The volume per atom of HfCo6Ge6 (P6/mmm) should reach 13.115 Å³, within 0.010 Å³. The strain along [11-20] under uniaxial stress needed for this is found from PET-OMat-S calculations in UPET. Calculations are available only at the following settings: -2, -1, 0, +1 and +2 %.

At 0 %, the first run yields 13.189 Å³. The value so far is too high. Since stretching a crystal usually gives it more volume, the next run uses -2 %, which gives 13.046 Å³.

By a linear estimate, the target lies at about -1.0 %. The next run uses the nearest available setting, -1 %, and gives 13.117 Å³. The value falls inside the tolerance around the target, 13.115 Å³, and the search ends.